## The share of Sr replaced by Ca at which Sr2AsH (P4/mmm) reaches a target density

The question here is which share of Sr replaced by Ca sets the density of Sr2AsH (P4/mmm) to 2.92 g/cm³, within 0.05 g/cm³, and we answer it with PBE calculations in CP2K 2026.2. The available settings are 0, 25, 50, 75 and 100 %, and no others.

The search begins at 25 %, where the result is 3.64 g/cm³. The result exceeds the target, but one run alone does not indicate the direction. A second run at 0 % gives 3.85 g/cm³. The direction is wrong. At 50 %, on the opposite side, the result is 3.40 g/cm³. This moves toward the target without reaching it, so the next run lies further on, at 75 %. It gives 3.16 g/cm³. The last step goes the right way but not far enough, so we continue to 100 % and obtain 2.89 g/cm³. The value falls within the tolerance, and the search concludes here.